Here the task is to tune the biaxial strain in the (0001) plane until the volume per atom of SiC (P6_3mc) is 10.11 Å³, within 0.02 Å³. The runs are done with PET-OMat-S+D3(BJ) in UPET 0.3.1. The available runs cover -2.4, -1.6, -0.8 and 0 %, and no other settings.

The calculation at 0 % comes out at 10.27 Å³. The current value is too high. We know that stretching a crystal usually gives it more volume. That points to -1.6 % as the next setting, and it gives 9.98 Å³. A straight line through the last two runs reaches the target at about -0.88 %. The nearest available setting is -0.8 %, which gives 10.12 Å³. This lies within the tolerance of the target, so no further runs are needed.